At what strain along [111] under uniaxial stress does the minimum optical phonon frequency of SiC (zinc blende) reach 793 cm⁻¹, within 1 cm⁻¹? This is determined by calculations with PBEsol in VASP 6.6.1. The available settings are limited to -3, -1.5, +1.5 and +3 %, and no runs can be made at other values.

At -1.5 %, the first calculation yields 791 cm⁻¹.

Since the result lies below the target and the direction is not yet known, a second run is made at -3 %, giving 796 cm⁻¹. Since -3 % and -1.5 % are neighbours among the available settings and bracket the target of 793 cm⁻¹ without either meeting the tolerance, no suitable setting exists. The better of the pair is -1.5 %, which gives 791 cm⁻¹. A linear fit between the two results puts the crossing at about -2.1 %.